Among 11 sheets that contain zirconium, which one has a band gap of 0.55 eV, within 0.06 eV? We calculate the band gap one candidate at a time with r2SCAN+D3(BJ) in the unnamed code. Here is the mean nearest-neighbour distance for each candidate, taken from earlier calculations:

| candidate | form | mean nearest-neighbour distance (Å) |
|---|---|---|
| ZrHfTeS3 | single layer | 2.601 |
| Zr2Hf3SeS9 | single layer | 2.554 |
| ZrTaSn2Se8 | single layer | 2.646 |
| ZrHf2Te2S4 | single layer | 2.617 |
| YZrCl2 | single layer | 2.695 |
| Zr3Hf2S10 | single layer | 2.552 |
| Zr2Te3Se | 2 layers | 2.814 |
| ZrHfS4 | 3 layers | 2.545 |
| ZrTe5 | single layer | 2.886 |
| Zr2TiTe6 | single layer | 2.837 |
| ZrS3 | 2 layers | 2.336 |

Earlier results for sheets that contain zirconium show that a larger mean nearest-neighbour distance mostly goes with a smaller band gap, and we use that to pick the next candidate. The first candidate is ZrHfTeS3, with a band gap of 0.17 eV. Since that is too low, ZrHfS4, with a smaller mean nearest-neighbour distance of 2.545 Å, is next. Result: 1.45 eV. A straight line through the last two results puts the target at a mean nearest-neighbour distance of about 2.584 Å. Among the candidates left, Zr2Hf3SeS9 comes nearest with 2.554 Å, and it gives 1.37 eV. So here is where the search ends up. Going by the results so far and the rule we used to steer it, the crystal we want should have its mean nearest-neighbour distance somewhere between 2.554 Å and 2.601 Å, but none of the untried candidates falls in that window. After three runs, the closest we got was the value of ZrHfTeS3, at 0.17 eV.